The minimum direct gap of Mg2AsCl (P3m1) as a function of the biaxial strain in the (0001) plane

The question here is which biaxial strain in the (0001) plane brings the minimum direct gap of Mg2AsCl (P3m1) to 1.072 eV within 0.020 eV, and we address it with PBE in Elk. The crystal structures used here had been relaxed beforehand with a different method, PBEsol. Runs were possible at -2.4, -1.2, 0, +1.2 and +2.4 % and at no other settings, which limits the question to these points.

The first run, at 0 %, gives 1.298 eV.

Since the value is too high and one point gives no direction, we try +1.2 % next, which yields 1.371 eV.

Following a linear estimate of about -3.7 % from the last two runs, we take the closest available setting, -2.4 %, which gives 1.079 eV.

This lies within the tolerance, so the search ends here.